Which of these 16 crystals of space group P6/mmm has a volume per atom of 10.92 Å³, within 0.40 Å³? We find out by calculating volume per atom for one candidate after another with PBE in VASP. The table below gives the mean atomic mass for all candidates, known in advance.

| candidate | mean atomic mass (u) |
|---|---|
| VMn6Sn6 | 84.1 |
| LaGa2 | 92.8 |
| PrZn5 | 78.0 |
| SmCr2AlCu2 | 68.1 |
| LaNi5 | 72.1 |
| Mg2MoB6 | 23.3 |
| TmGa2Ni3 | 80.7 |
| DyAl3Ni2 | 60.1 |
| KAs4IO6 | 46.8 |
| TbNi4C | 67.6 |
| ZrV6Sb6 | 86.7 |
| HoNi4B | 68.4 |
| Sc2Co7B3 | 44.6 |
| Sc3Co13B2 | 51.3 |
| MgB2 | 15.3 |
| Ta7Fe3B8 | 84.5 |

In crystals of space group P6/mmm, the trend from earlier results is that the volume per atom is mostly larger where the mean atomic mass is higher. We'll let that guide the choice.

1. The first candidate is TmGa2Ni3, which gives 14.80 Å³.
2. The value being too high, the search turns to DyAl3Ni2, which has a lower mean atomic mass (60.1 u). Its calculated value is 15.87 Å³.
3. So DyAl3Ni2 took us further from the target, even though mean atomic mass said otherwise. Mean atomic mass is only a rough guide, and the search continues. Since the result is above the target, we pick Mg2MoB6 with its lower mean atomic mass of 23.3 u. That gives 9.28 Å³.
4. This is too low. A crystal with a higher mean atomic mass is next. This is Sc2Co7B3, with a mean atomic mass of 44.6 u. It gives 10.94 Å³.

This crystal fits, and the search ends after four runs.